# Co2SiGe (P2_1): finding the strain along [001] under uniaxial stress that gives a chosen volume per atom

For Co2SiGe (P2_1), the volume per atom depends on the strain along [001] under uniaxial stress. Runs with PET-MAD-S 1.6+D3(BJ) in UPET 0.3.1 are used to find where it equals 11.120 Å³, within 0.009 Å³. Calculations can be run only at the settings -1.2, 0, +1.2 and +2.4 %.

A first calculation at +1.2 % gives 11.054 Å³. The value so far is too low. It is known that stretching a crystal usually gives it more volume. The next setting is therefore +2.4 %, on the side this points to. It gives 11.116 Å³. The tolerance is satisfied. The search therefore ends.